Calculations with PET-MAD-S 1.6 in UPET 0.3.1 were run to find the biaxial strain in the (001) plane that brings the density of SrLa2P2Cl2 (Cc) to 4.458 g/cm³, within 0.004 g/cm³. Calculations can only be run at -1, -0.5, 0, +0.5 and +1 %.

The search begins at 0 %, which gives 4.413 g/cm³. Because stretching a crystal usually lowers its density, a value that is too low calls for a move toward −0.5 %. The run there gives 4.441 g/cm³. A straight line through the last two runs reaches the target at about −0.80 %. The nearest available setting is −1 %, which gives 4.460 g/cm³. That is close enough to 4.458 g/cm³, so the search stops after three runs.